Finding a crystal with a given formation energy among crystals of space group Im-3

We search 10 crystals of space group Im-3 for a crystal whose formation energy is -0.60 eV/atom to within 0.02 eV/atom. Each candidate is calculated separately with PBE, using VASP.

The table below gives the volume per atom for each candidate, taken from earlier calculations.

| candidate | volume per atom (Å³) |
|---|---|
| NaCo4Sb12 | 22.71 |
| NaFe4As12 | 17.17 |
| NdCo4P12 | 14.04 |
| DyFe4P12 | 13.84 |
| KFe4Sb12 | 23.14 |
| TaAl12 | 17.32 |
| KCr4Sb12 | 25.83 |
| PrFe4Sb12 | 22.79 |
| PrFe4As12 | 17.18 |
| PrFe4P12 | 14.04 |

Among crystals of space group Im-3, a larger volume per atom has mostly gone with a higher formation energy in earlier results. This guides which candidate to try next.

The first candidate is NaFe4As12, and its formation energy comes out as -0.22 eV/atom. This is too high, so we move to a crystal with a smaller volume per atom: NdCo4P12, with 14.04 Å³. It gives -0.56 eV/atom. Because the last result is too high, the next choice is DyFe4P12, a crystal with a smaller volume per atom (13.84 Å³). It gives -0.61 eV/atom. This matches the target of -0.60 eV/atom within the tolerance, so this crystal is the one we were looking for, found after three runs.